The question is which of 10 films with (001) faces that contain tantalum has a density of states near the Fermi level of 0.80 states/eV per atom to within 0.02 states/eV per atom. The density of states near the Fermi level is obtained candidate by candidate from PBEsol calculations in GPAW 26.7.0. Earlier calculations provide the mean nearest-neighbour distance for each of the candidates, which we collect in the table below.

| candidate | crystal structure | film | mean nearest-neighbour distance (Å) |
|---|---|---|---|
| HfTi2Ta2Si2Ge2(001) | – | 13 Å, Ti at the surface | 2.628 |
| Ta3Si5Ge(001) | C2 | 19.8 Å | 2.573 |
| Ta2NbSi6(001) | C222 | 19.7 Å | 2.574 |
| TaNb2C3(001) | I4/mmm | 6.7 Å | 2.151 |
| Ta2V(001) | Fmmm | 19.9 Å | 2.634 |
| Ta(001) | bcc | 8.2 Å | 2.753 |
| Ta3Si2Ge2Sn2(001) | – | 13 Å, Sn at the surface | 2.610 |
| TaNb2(001) | – | 10 Å, Ta at the surface | 2.756 |
| Ta3Si2Ge4(001) | C2 | 13.4 Å | 2.594 |
| TaNb2Al9(001) | Immm | 17.2 Å | 2.696 |

Since earlier results for films with (001) faces that contain tantalum show that a larger mean nearest-neighbour distance mostly comes with a higher density of states near the Fermi level, we choose the next candidate with this in mind.

For the first candidate, Ta3Si2Ge4(001), the calculation gives 0.63 states/eV per atom. The value is too low. A larger mean nearest-neighbour distance should help, so we take TaNb2Al9(001), whose mean nearest-neighbour distance is 2.696 Å, and obtain 0.34 states/eV per atom. The result for TaNb2Al9(001) does not follow the expected trend and lies further from the target. So the mean nearest-neighbour distance is not all that counts, and the search goes on. Since the result is below the target, we turn to a crystal with a larger mean nearest-neighbour distance, namely TaNb2(001) (2.756 Å). It gives 0.88 states/eV per atom. A straight line through the last two results puts the target at a mean nearest-neighbour distance of about 2.747 Å. Of the candidates left, Ta(001) comes nearest with 2.753 Å, and it gives 0.80 states/eV per atom. The search is thus finished after four runs, since this crystal is the one we set out to find.